The goal is a band gap of 2.179 eV, within 0.060 eV, for ZnS (wurtzite), and the setting we vary is the share of Zn replaced by Mg. All runs use PBEsol in VASP. Only the settings 0, 16.7, 50, 83.3 and 100 % are available for runs, so the search is limited to these.

The search begins at 83.3 %, where the value is 3.096 eV. This is too high, and a single run does not tell us which way to go, so a second run is made at 50 %. It gives 2.722 eV. A straight line through the last two runs reaches the target at about 2 %. The nearest available setting is 0 %, and it gives 2.155 eV. This meets the tolerance, and the search is finished.